## Search among crystals of the CdI2 type that contain germanium for a target mean nearest-neighbour distance

Among 8 crystals of the CdI2 type that contain germanium, a crystal with a mean nearest-neighbour distance of 2.82 Å, within 0.01 Å, is sought. Each mean nearest-neighbour distance comes from an LDA calculation in SIESTA 5.4.2, done one candidate after another.

Known values of mean atomic mass for all candidates are as follows.

```
candidate  mean atomic mass (u)
Nb2Ge                        86
NaGe2                        56
BaGe2                        94
CaGe2                        62
GeSe2                        77
GeO2                         35
GeS2                         46
SrGe2                        78
```

Earlier results for crystals of the CdI2 type that contain germanium show that those with a higher mean atomic mass mostly have a larger mean nearest-neighbour distance, and this guides the choice.

For the first candidate, SrGe2, the result is 2.74 Å. Since the result is too low, Nb2Ge is chosen for its higher mean atomic mass (86 u). It gives 2.61 Å. The result for Nb2Ge moved away from the target, against the rule of thumb, so mean atomic mass is not all that counts. The search goes on. BaGe2 follows, as its mean atomic mass of 94 u is higher and the last result was too low. The result is 2.82 Å. Here the result falls within the tolerance, identifying this crystal as the one looked for.